For Zn2SeS (P3m1) we are looking for the strain along [11-20] under uniaxial stress that gives a volume per atom of 21.353 Å³, with a tolerance of 0.020 Å³. The calculations use r2SCAN in VASP 6.6.1. Keep in mind that runs are possible only at -1.5, 0, +1.5 and +3 %, and at no other setting.

Starting at +1.5 %, we get 21.247 Å³. Here the physics tells us where to go: stretching a crystal usually gives it more volume. Our value is too low, so we step to +3 % and get 21.364 Å³. This result is close enough to the target of 21.353 Å³, which ends the search.